The question addressed is at which biaxial strain in the (010) plane the in-plane stress of LuGaAsP (Pmm2) reaches 0.94 GPa, within 0.20 GPa. This is answered by PET-OMat-S calculations in UPET. The runs are limited to -1.6, -0.8, +0.8 and +1.6 %, and no other settings can be calculated.

A first run was made at +1.6 %, giving 1.69 GPa. The value obtained so far is too high. Since more stretching needs more tensile stress, the next run is made with +0.8 %, which gives 0.88 GPa. The result lies within the tolerance of the target, and no further runs are made. In total, two runs were required.